## Picking a crystal from crystals that contain oxygen by its shortest interatomic distance

In this example we had 8 crystals that contain oxygen and wanted to find one with a shortest interatomic distance of 1.867 Å, within 0.008 Å. We calculated the shortest interatomic distance with PBEsol in the unnamed code, one candidate at a time.

The table below lists the mean atomic mass of each candidate, which was already known before the search.

| candidate | structure | mean atomic mass (u) |
|---|---|---|
| NaWO3 | cubic perovskite | 50.97 |
| SiO2 | CdI2 type | 20.03 |
| TiO2 | P2_1/c | 26.62 |
| BaO | rock salt | 76.66 |
| ZnSnO3 | R3c | 46.42 |
| NaNbO3 | cubic perovskite | 32.78 |
| ZnSO4 | F-43m | 26.91 |
| LaNiO3 | cubic perovskite | 49.12 |

Among crystals that contain oxygen, a higher mean atomic mass had mostly gone together with a larger shortest interatomic distance in earlier results. This pattern helped us decide which candidate to try.

1. As the first candidate we took LaNiO3. The result was 1.890 Å.
2. We were above the target. Following the rule of thumb, we tried ZnSnO3, whose mean atomic mass of 46.42 u is lower. The result was 1.993 Å.
3. With ZnSnO3 the value went the wrong way, even though the rule of thumb said otherwise. The mean atomic mass was clearly not the only factor. We kept searching. Since the value was too high, the next candidate needed a lower mean atomic mass. We took NaNbO3 (32.78 u), which gave 1.972 Å.
4. The result was above the target. We therefore picked TiO2, with a lower mean atomic mass of 26.62 u, and got 1.866 Å.

That was close enough, and we had found the crystal we were after.